Take ZrTiO4 (P2_1/m). Which biaxial strain in the (100) plane gives it a density of 5.132 g/cm³, to within 0.010 g/cm³? We'll find out by running PBE in Quantum ESPRESSO. Runs are possible at -1.5, -0.75, 0, +0.75 and +1.5 %. That's the full list.

At 0 %, the result is 5.027 g/cm³. That's our starting point. The last value was too low. We know stretching a crystal usually lowers its density. That tells us the side to search. -0.75 % is next, and it gives 5.082 g/cm³.

The straight line through the last two results reaches the target near -1.43 %. So next is -1.5 %, the closest we have. That gives 5.138 g/cm³. This one is within the tolerance. So we are finished. It took three runs.